## Progress on a search of crystals that contain silicon by volume per atom

We are looking for a crystal among 9 crystals that contain silicon whose volume per atom is 15.21 Å³, to within 0.10 Å³. Each candidate is calculated with vdW-DF-cx in SIESTA, one after the other. The mean atomic mass is already known for each candidate and is listed in the table below.

```json
[
  {"candidate": "TiPd3Si3Ge", "structure": "Pm", "mean atomic mass (u)": 66},
  {"candidate": "NiSi2", "structure": "fluorite", "mean atomic mass (u)": 38},
  {"candidate": "TiPt3Si3Ge", "structure": "Pm", "mean atomic mass (u)": 99},
  {"candidate": "CoPtIr2Si4", "structure": "Pm", "mean atomic mass (u)": 94},
  {"candidate": "TiNi3Si3Ge", "structure": "Pm", "mean atomic mass (u)": 48},
  {"candidate": "TaNb3Si3Ge", "structure": "Pm", "mean atomic mass (u)": 77},
  {"candidate": "ZrPtSi", "structure": "half-Heusler", "mean atomic mass (u)": 105},
  {"candidate": "TiIr3Si3Ge", "structure": "Pm", "mean atomic mass (u)": 98},
  {"candidate": "ZnSiN2", "structure": "P3m1", "mean atomic mass (u)": 30}
]
```

A useful guide comes from earlier results for crystals that contain silicon: where the mean atomic mass is higher, the volume per atom is mostly larger as well.

1. The first candidate is ZnSiN2, and its volume per atom comes out as 10.60 Å³.
2. That is too low, so the next candidate should have a higher mean atomic mass. We chose TaNb3Si3Ge, whose mean atomic mass is 77 u, and it gives 16.26 Å³.
3. A straight line through the last two results puts the target at a mean atomic mass of about 68 u. Of the remaining candidates, TiPd3Si3Ge (66 u) comes nearest, and it gives 15.26 Å³.

With this value inside the tolerance, the search is complete and this crystal is the answer.